Looking through crystals of space group R-3m for a given maximum zone-centre phonon frequency without LO shift

Using SevenNet-l3i5 in SevenNet, we calculate the maximum zone-centre phonon frequency without LO shift of 11 crystals of space group R-3m one by one until a value of 586.93 cm⁻¹, within 10.00 cm⁻¹, is found.

The following table gives the mean nearest-neighbour distance for each candidate. All values come from earlier calculations.

| candidate | mean nearest-neighbour distance (Å) |
|---|---|
| Na4LiF5 | 2.2796 |
| AlIn4N5 | 2.2812 |
| VCoSi4 | 2.3559 |
| Li4NbZn3O8 | 2.0693 |
| ZrCdF6 | 2.2509 |
| ZrHf3N4 | 2.2573 |
| Fe6SiSn | 2.4063 |
| CoNi6Pd | 2.3876 |
| CsBiF4 | 2.4466 |
| LiAu3O2 | 1.9422 |
| Al2Co3Cu3 | 2.4364 |

For crystals of space group R-3m, earlier results indicate that the maximum zone-centre phonon frequency without LO shift is mostly lower where the mean nearest-neighbour distance is larger. The choice of candidates follows this trend.

The first candidate is Fe6SiSn. Its maximum zone-centre phonon frequency without LO shift is 340.54 cm⁻¹. To raise the value, the next candidate is Li4NbZn3O8, with a smaller mean nearest-neighbour distance, namely 2.0693 Å. Its result is 630.65 cm⁻¹. Too high. Following the rule of thumb, we move to a larger mean nearest-neighbour distance and calculate ZrCdF6 (2.2509 Å), which gives 593.57 cm⁻¹. This crystal therefore meets the target of 586.93 cm⁻¹ within the tolerance, and the search ends after three runs.